This search looks for the isotropic strain that gives Zr (hcp) a shortest interatomic distance of 3.131 Å. The tolerance is 0.006 Å. Each run uses PBE in the unnamed plane-wave code. Only -3, -2.5, -2, -1.5, -1, -0.5, 0, +0.5, +1, +1.5, +2, +2.5 and +3 % can be used. Other settings are not available for runs.

At −1 %, the first calculation gives 3.159 Å. So far the result is too high. Since stretching the lattice lengthens the bonds, the search moves to −2.5 %. That run gives 3.111 Å.

A straight line through the last two runs reaches the target at about −1.88 %. The nearest available setting is −2 %. It gives 3.127 Å. The target is met. The search ends here, after three runs.